Using CP2K 2026.2 with PBE+D4, we go through 13 crystals of space group R3m, one at a time, to find a maximum zone-centre phonon frequency without LO shift of 490.3 cm⁻¹ within 20.0 cm⁻¹. From earlier calculations we already know the mean nearest-neighbour distance of each candidate:

| candidate | mean nearest-neighbour distance (Å) |
|---|---|
| BiSbSe3 | 2.8778 |
| HgZnTe2 | 2.7022 |
| GaBP2 | 2.0642 |
| In2TeC | 2.3830 |
| ZnSiN2 | 1.7799 |
| TlAuP2 | 2.4468 |
| Hg2PBr | 2.5877 |
| GaTlP2 | 2.4253 |
| AlGaSbAs | 2.5153 |
| InS | 2.5410 |
| ZnCdO2 | 2.0352 |
| In5As4P | 2.6239 |
| InTlP2 | 2.5754 |

In earlier results for crystals of space group R3m, mean nearest-neighbour distance and maximum zone-centre phonon frequency without LO shift mostly move in opposite directions: a larger mean nearest-neighbour distance tends to mean a lower maximum zone-centre phonon frequency without LO shift.

1. The first candidate is InTlP2, with a maximum zone-centre phonon frequency without LO shift of 313.3 cm⁻¹.
2. That is too low, so the next candidate should have a smaller mean nearest-neighbour distance: In2TeC, with 2.3830 Å. It gives 483.5 cm⁻¹.

That matches the target of 490.3 cm⁻¹, so this is the crystal we were looking for, found after two runs.